Among 10 crystals that contain oxygen, an effective hole mass of 1.551 mₑ, within 0.060 mₑ, is sought. Each candidate is calculated in turn with PBEsol in VASP.

The minimum direct gap of each candidate, known from earlier calculations, is listed below.

```
candidate   structure  minimum direct gap (eV)
AlBiO3          P-3m1                     1.53
YAlO3             R-3                     4.79
GeSb2O6         P-31m                     1.85
LaAlO3         P2_1/m                     4.34
CaO         rock salt                     3.90
TiSnPb2O6      P2_1/c                     1.51
ZrGe3O8          Immm                     1.58
Hf3Ti3N4O6         Cm                     2.06
YAsO3             R3m                     4.40
Li3PO4         Pmn2_1                     6.06
```

The choice is guided by earlier results for crystals that contain oxygen: a larger minimum direct gap usually comes with a larger effective hole mass.

First candidate: Li3PO4. Its effective hole mass comes out as 3.134 mₑ.

Too high. Next is a crystal with a smaller minimum direct gap: Hf3Ti3N4O6, at 2.06 eV. It gives 1.532 mₑ.

This meets the target within the tolerance, so the search ends here with this crystal.